The question is which pressure gives SiGe2 (Imm2) a density of 4.60 g/cm³, to within 0.02 g/cm³, and it is answered by PET-MAD-S 1.6 calculations in UPET. Calculations are available only at 0, 2, 4 and 8 GPa, so the answer has to be chosen from among these settings.

At 0 GPa, the first run gives a value of 4.39 g/cm³. The result up to now is too low. It is known that pressure raises the density, so the setting should be changed in that sense, and we therefore try 4 GPa, obtaining 4.60 g/cm³. This is within the tolerance, so the search ends here after two runs.